We search for the strain along [11-20] under uniaxial stress at which the volume per atom of Ge (P6_3/mmc) equals 22.772 Å³ within 0.020 Å³, using PET-OMAD-S in UPET. Runs can only be done at 0, +1, +2 and +3 %. Nothing in between is available.

The search begins at +2 %, with a result of 23.039 Å³. The value so far is too high. Since stretching a crystal usually gives it more volume, the next run moves to 0 %, which gives 22.767 Å³. This lies within the tolerance, and the search ends.